Which value of the thickness of a film with (10-10) faces gives IrTe2 (CdI2 type) the required mean nearest-neighbour distance

The task: find the thickness of a film with (10-10) faces at which IrTe2 (CdI2 type) has a mean nearest-neighbour distance of 2.6105 Å, give or take 0.0020 Å. Each trial is a PET-MAD-S 1.6 calculation run in UPET. The available settings are limited to 3.4, 6.8, 10.2 and 13.6 Å.

Run one is at 6.8 Å and yields 2.5970 Å. Since the result is too low and one point says nothing about the trend, we also try 13.6 Å. This gives 2.6240 Å.

The results at 6.8 Å and 13.6 Å lie on either side of the target. A run at 10.2 Å, between them, gives 2.6094 Å. This meets the target of 2.6105 Å within the tolerance, which took three runs in all.

All of the runs so far are collected in the following table, listed in the order they were made.

```
thickness (Å),mean nearest-neighbour distance (Å)
6.8,2.5970
13.6,2.6240
10.2,2.6094
```